To pin down the thickness of a film with (11-20) faces at which MgCdSeS (P3m1) had a band gap of 2.66 eV, within 0.04 eV, a series of r2SCAN runs was made in the unnamed plane-wave code. Only a fixed set of settings was available for the simulations: 4.2, 8.3, 12.5 and 16.7 Å.

The first run, at 8.3 Å, gave 2.82 eV. The first value was too high. Without knowing which way to move, we ran a second calculation at 16.7 Å, which gave 2.53 eV.

With the target somewhere between 8.3 Å and 16.7 Å, a run at 12.5 Å followed. The result was 2.64 eV. The value was within the tolerance of the target, which ended the search after three runs.